Using GPAW with PBE, we searched for the biaxial strain in the (100) plane that brought the minimum direct gap of B3BiO6 (C2) to 4.17 eV, within a tolerance of 0.01 eV. Only the settings 0, +0.75, +1.5 and +2.25 % were available for the calculations.

At 0 %, the initial run resulted in 4.27 eV. An extreme setting was used first, and its result was too high. This left settings on one side only. Of these, +0.75 % was calculated next, with a result of 4.25 eV. The last step went in the right direction but not far enough, so the next run was made further on, at +1.5 %. It gave 4.22 eV. A linear estimate from the last two runs placed the target near +2.75 %. The run at +2.25 %, the closest available setting, yielded 4.18 eV. The target of 4.17 eV was thus met within the tolerance, and no further runs were made.